The task is to find the biaxial strain in the (001) plane at which GeO2 (rutile) has a minimum direct gap of 1.66 eV, to within 0.01 eV. The calculations use PBEsol in the unnamed code. Only the settings -1, -0.5, 0, +0.5 and +1 % are available for runs.

A first run at +1 % returns 1.48 eV. The first result, taken at an end of the range, was too low. This leaves only one direction open. Running with +0.5 % gives 1.52 eV.

A straight line through the last two runs reaches the target at about -1.25 %. The nearest available setting is -1 %, which gives 1.66 eV. This falls within the tolerance. The search is complete after three runs.